For Si3N4 (P6_3/m), we want to find the share of Si replaced by Ge at which the volume per atom comes to 10.869 Å³, within 0.100 Å³. We answer this with calculations using MACE-MPA-0 in MACE 0.3.16. Only the following settings are open to us for calculations: 0, 16.7, 66.7, 83.3 and 100 %. Any answer must come from one of these.

The first run, at 83.3 %, gives 12.301 Å³. The value is above the target. With only one result, we do not yet know which direction lowers it, so we try 16.7 % next and get 10.905 Å³. This is close enough to the target of 10.869 Å³, so the search ends after two runs.